**Search among crystals of space group I-4m2 for a specified maximum zone-centre phonon frequency without LO shift**

For 12 crystals of space group I-4m2, the task is to find one whose maximum zone-centre phonon frequency without LO shift equals 693.02 cm⁻¹ within 20.00 cm⁻¹, by calculating the maximum zone-centre phonon frequency without LO shift of single candidates in UPET with PET-OMAD-S. The bulk modulus of each candidate is known from earlier calculations and is listed below.

<table>
<tr><th>candidate</th><th>bulk modulus (GPa)</th></tr>
<tr><td>AlIn2As3</td><td>58</td></tr>
<tr><td>Si2Ge3Pb</td><td>63</td></tr>
<tr><td>MgCd2Te3</td><td>38</td></tr>
<tr><td>MoGeO4</td><td>158</td></tr>
<tr><td>Al2Ga2InAs5</td><td>63</td></tr>
<tr><td>AlIn2P3</td><td>71</td></tr>
<tr><td>Al2GaAsN2</td><td>129</td></tr>
<tr><td>Ga3BiN2</td><td>87</td></tr>
<tr><td>Al5As2P3</td><td>77</td></tr>
<tr><td>In3As2P</td><td>56</td></tr>
<tr><td>GaIn4As5</td><td>54</td></tr>
<tr><td>SrCuPdGe2</td><td>80</td></tr>
</table>

Among crystals of space group I-4m2, a higher bulk modulus has mostly been found together with a higher maximum zone-centre phonon frequency without LO shift in earlier results, and the search is guided accordingly. Starting with Si2Ge3Pb, a value of 368.74 cm⁻¹ was obtained. To bring the value up, the next pick had a higher bulk modulus. It was Al2GaAsN2, whose bulk modulus was 129 GPa, and the result was 596.64 cm⁻¹. A straight line through the last two results put the target at a bulk modulus of about 157 GPa. Of the remaining candidates, MoGeO4 came nearest (158 GPa) and gave 697.86 cm⁻¹. The target of 693.02 cm⁻¹ is thereby met within the tolerance, and this crystal is identified as the one sought.